The goal is to find the pressure at which the density for ZnHgTeS (R3m) comes to 6.93 g/cm³, within 0.04 g/cm³. I ran PET-MAD-S 1.6 calculations in UPET at several settings. For reference, the setup only allows runs at 0, 2, 4, 6 and 8 GPa.

Starting at 0 GPa, the result is 6.50 g/cm³. The value so far is too low. Since pressure raises the density, the next setting to try is 4 GPa, which gave 6.95 g/cm³. This one is inside the tolerance, which ends the search. Between the calculated settings, interpolation puts exactly 6.93 g/cm³ at around 3.82 GPa.